## Target minimum optical phonon frequency in crystals of the Cu3Au type that contain platinum

Using SevenNet-0 in SevenNet, the minimum optical phonon frequency is calculated for candidates from 11 crystals of the Cu3Au type that contain platinum in turn until one lies within 2.0 cm⁻¹ of 112.9 cm⁻¹. The mean nearest-neighbour distance of each candidate is known from earlier calculations and is listed below.

```
candidate  mean nearest-neighbour distance (Å)
Fe3Pt                                   2.6445
Cu3Pt                                   2.6295
Ni3Pt                                   2.5797
CrPt3                                   2.7719
InPt3                                   2.8662
Ag3Pt                                   2.9025
AlPt3                                   2.7750
FePt3                                   2.7448
NiPt3                                   2.7410
GaPt3                                   2.7904
ThPt3                                   2.9990
```

The candidates are crystals of the Cu3Au type that contain platinum. For such crystals of the Cu3Au type that contain platinum, earlier results link a larger mean nearest-neighbour distance with a lower minimum optical phonon frequency in most cases. The choice relies on this link. The first candidate is FePt3, with a minimum optical phonon frequency of 72.1 cm⁻¹. The value falls short of the target, so the search moves to a smaller mean nearest-neighbour distance. Ni3Pt, at 2.5797 Å, gives 126.5 cm⁻¹. Joining the two most recent results by a straight line indicates a mean nearest-neighbour distance of about 2.6210 Å. Among those left, Cu3Pt (2.6295 Å) lies nearest and gives 113.1 cm⁻¹. The result matches the target of 112.9 cm⁻¹ within the tolerance, so this crystal is the one sought.